# Finding a crystal with a set band gap among crystals that contain cadmium

Among 10 crystals that contain cadmium, the aim was a band gap of 1.802 eV to within 0.050 eV. Each candidate was calculated in turn with PBE in VASP.

The mean nearest-neighbour distance of each candidate was known from earlier calculations:

```
candidate   structure  mean nearest-neighbour distance (Å)
SrCaCd2       Heusler                               3.4306
MgCd2Se3        I-4m2                               2.6409
In2CdGe2     I4_1/amd                               2.8974
Al3InCd2O8       R-3m                               2.0040
Cd2SnS3        I4/mmm                               2.7343
CdPb5Se2S4       C2/m                               2.8698
Be2CdHgSe4       P3m1                               2.3527
BaSrCd2       Heusler                               3.6131
Mg3CdO4          P3m1                               2.0112
Ga2CdSe4       spinel                               2.6427
```

Among crystals that contain cadmium, earlier results had shown that the band gap was mostly smaller where the mean nearest-neighbour distance was larger. We used this to pick candidates.

For the first candidate, CdPb5Se2S4, the band gap came out as 0.840 eV. Too low: the next choice was Mg3CdO4, whose mean nearest-neighbour distance was smaller at 2.0112 Å. The result was 1.212 eV. The result was below the target, so Al3InCd2O8 came next, at a smaller mean nearest-neighbour distance of 2.0040 Å. It gave 1.793 eV. It met the target of 1.802 eV, so no further crystals were examined.